Calculations with LDA in VASP 6.6.1 are used to find, among 14 crystals of space group R32, one whose maximum zone-centre phonon frequency without LO shift equals 720.88 cm⁻¹ within 20.00 cm⁻¹. One candidate is calculated at a time.

For reference, the volumes per atom of the candidates, taken from earlier calculations, are as follows.

```json
[
  {"candidate": "AlGaO3", "volume per atom (Å³)": 8.92},
  {"candidate": "LaAl2BiO6", "volume per atom (Å³)": 10.51},
  {"candidate": "LaLuAl2O6", "volume per atom (Å³)": 10.07},
  {"candidate": "Ta2VN3", "volume per atom (Å³)": 9.82},
  {"candidate": "Ta2NbN3", "volume per atom (Å³)": 10.50},
  {"candidate": "LaScAl2O6", "volume per atom (Å³)": 9.95},
  {"candidate": "AlInO3", "volume per atom (Å³)": 10.33},
  {"candidate": "Ta2WN3", "volume per atom (Å³)": 10.31},
  {"candidate": "Ag3AuS2", "volume per atom (Å³)": 21.82},
  {"candidate": "Zr3Ti3Hg2", "volume per atom (Å³)": 18.47},
  {"candidate": "Nb3V3Sn2", "volume per atom (Å³)": 16.16},
  {"candidate": "LuAlO3", "volume per atom (Å³)": 10.71},
  {"candidate": "ScAlO3", "volume per atom (Å³)": 9.82},
  {"candidate": "LaYAl2O6", "volume per atom (Å³)": 10.21}
]
```

The choice of candidate is guided by earlier results for crystals of space group R32: where the volume per atom is larger, the maximum zone-centre phonon frequency without LO shift is mostly lower.

Ta2VN3 is taken first. Its maximum zone-centre phonon frequency without LO shift comes out as 654.64 cm⁻¹. Since the result is below target, AlGaO3 is chosen for its smaller volume per atom of 8.92 Å³. It gives 719.78 cm⁻¹. This value lies within the tolerance, which identifies the crystal sought. The search stops after two runs.